Pressure needed for a chosen lattice parameter a in CaMgC2O6 (R-3)

Question: at which pressure does the lattice parameter a of CaMgC2O6 (R-3) come to 4.81 Å, within 0.01 Å? I answer it with PBEsol calculations in VASP 6.6.1. Runs are possible at 0, 3, 6 and 9 GPa only.

First run, at 3 GPa: 4.79 Å. Current result: too low. Because pressure usually shortens the lattice parameters, the next setting is 0 GPa. It gives 4.82 Å. Done. 0 GPa gives 4.82 Å, close enough to 4.81 Å. Between the runs, the exact target of 4.81 Å would lie at about 1.00 GPa.